Finding a set minimum direct gap among crystals that contain aluminium

Target: a minimum direct gap of 1.8 eV, within 0.2 eV. Candidates: 16 crystals that contain aluminium. Each is calculated in turn with LDA in CP2K 2026.2.

Volume per atom for each candidate, from earlier calculations:

| candidate | volume per atom (Å³) |
|---|---|
| Al3InP4 (P-4m2) | 21.12 |
| AlBN2 (Pmc2_1) | 7.83 |
| Al2PN (P-4m2) | 14.32 |
| AlGa3O6 (Cm) | 10.03 |
| AlGa3P4 (P-4m2) | 19.79 |
| AlBN2 (R-3m) | 6.60 |
| Al3BN4 (P3m1) | 9.09 |
| Al3Ga4N7 (R3m) | 10.78 |
| Al3Ga5As8 (Cm) | 22.25 |
| AlGa4InP6 (P3m1) | 20.59 |
| LaAlO3 (P3m1) | 12.78 |
| InAlN2 (Pmn2_1) | 12.49 |
| Al2GaB3N6 (Amm2) | 11.04 |
| Al2B3PN4 (Cm) | 10.71 |
| Al4SbAs3 (R3m) | 23.78 |
| AlGaInN3 (P2_1) | 12.00 |

For crystals that contain aluminium, earlier results indicate that the minimum direct gap is mostly smaller where the volume per atom is larger. The search uses this to decide which candidate to try.

Al2GaB3N6 is calculated first. It gives 2.1 eV.

Too high, so the search moves to a larger volume per atom. InAlN2 has 12.49 Å³ and gives 1.2 eV.

A straight line through the last two results puts the target at a volume per atom of about 11.52 Å³. Of the candidates left, AlGaInN3 comes nearest, with 12.00 Å³. It gives 1.8 eV.

This crystal meets the target. Done.